This search looked for the pressure that gave K2MgCrF6 (I4/mmm) a volume per atom of 13.543 Å³, within 0.090 Å³. The volume per atom was calculated with PBE, using VASP. For this question, the available settings were 0, 2.5, 5 and 10 GPa, and each run used one of these values.

The search began at 0 GPa, with a result of 14.391 Å³. At this point the value was too high. From physics, pressure lowers the volume per atom. Following this, 5 GPa was run next and gave 13.320 Å³. The target lay between the results at 0 GPa and 5 GPa, so the next run was at 2.5 GPa, between the two. It gave 13.784 Å³. The results for 2.5 GPa and 5 GPa, two neighbouring settings, bracketed 13.543 Å³, but neither was close enough. The search therefore ended without a match. 5 GPa was the closest, giving 13.320 Å³, and a straight line between the two points crossed the target near 3.8 GPa.

The runs were recorded in the table below in the same order as they were made.

```
pressure (GPa)  volume per atom (Å³)
0                             14.391
5                             13.320
2.5                           13.784
```